Which of these 14 crystals of three elements reaches a maximum zone-centre phonon frequency without LO shift of 497 cm⁻¹? A miss of up to 20 cm⁻¹ is allowed. We compute the maximum zone-centre phonon frequency without LO shift of one candidate after another, using PET-OMAD-S in UPET 0.3.1.

The table shows the bulk modulus for every candidate, taken from earlier calculations.

```
candidate         bulk modulus (GPa)
RbLaCl4 (R-3m)                  40.1
YInN2 (P3m1)                   117.6
TaWGe2 (R-3m)                  172.7
TaWC (P3m1)                    274.5
HgCdTe2 (R3m)                   38.8
HfNbSi2 (Pmc2_1)               157.4
HfW2N3 (P-3m1)                 354.7
YInCu2 (Heusler)                90.4
Ti3MoN2 (Imm2)                 194.6
HfMo2Si6 (C222)                176.0
BaW2O6 (P-31m)                  81.5
Ca5Se4S (Immm)                  50.9
HfTaN (P4/nmm)                 180.1
WSi3O8 (Cmmm)                  276.1
```

Among crystals of three elements, a higher bulk modulus mostly goes with a higher maximum zone-centre phonon frequency without LO shift. We use this to choose the next candidate.

Start with HgCdTe2. The calculated maximum zone-centre phonon frequency without LO shift is 143 cm⁻¹.

Too low. The next candidate should have a higher bulk modulus. We take Ti3MoN2 (194.6 GPa), which gives 656 cm⁻¹.

The last two results, joined by a straight line, point to a bulk modulus of roughly 146.3 GPa. Next: HfNbSi2 (157.4 GPa), result 419 cm⁻¹.

A straight line through the last two results puts the target at a bulk modulus of about 169.6 GPa. Of the candidates left, TaWGe2 comes nearest, at 172.7 GPa, and it gave 246 cm⁻¹.

Against the rule of thumb, TaWGe2 takes us further from the target. The bulk modulus is clearly not the only factor. We keep going. A higher bulk modulus should bring the value up. So we try HfTaN, at 180.1 GPa. The result is 494 cm⁻¹.

The search ends here. This crystal is the one.